### Adjusting the strain along [0001] under uniaxial stress to reach a target minimum direct gap in ScAlInN3 (P3m1)

Here we search for the strain along [0001] under uniaxial stress that gives ScAlInN3 (P3m1) a minimum direct gap of 1.90 eV, to within 0.01 eV. The calculations are done with LDA, using VASP 6.6.1. We cannot choose any setting we like here. The only ones we can run are 0, +1, +2 and +3 %.

As a starting point we choose 0 %, and the calculation gives 2.14 eV. A value that is too high at an extreme setting narrows the search a good deal: only the settings on one side are left. Following this, we move on to +2 %. The calculation gives 1.98 eV. A linear estimate from the last two runs puts the target at about +3.0 %. The nearest setting we can use is +3 %, which gives 1.90 eV. We have reached 1.90 eV within the tolerance, and the search ends here.